## Adjusting the biaxial strain in the (001) plane to obtain a chosen density for In2Ni3Cu3Sb2 (Pmm2)

The question addressed by these PET-MAD-S 1.6 calculations in UPET 0.3.1 is at which biaxial strain in the (001) plane the density of In2Ni3Cu3Sb2 (Pmm2) equals 8.845 g/cm³, within a tolerance of 0.020 g/cm³. Runs can be performed at -3.6, -2.4, -1.2 and 0 %, and at no settings in between.

Starting from 0 %, the first result is 8.627 g/cm³. At this point the result is too low. It is known that stretching a crystal usually lowers its density. This points the search toward -1.2 %, where the value is 8.738 g/cm³. A linear estimate from the last two results places the target near -2.4 %, so the next run is at -2.4 %, the closest available setting. It yields 8.840 g/cm³. Since this falls within the tolerance, the search is finished.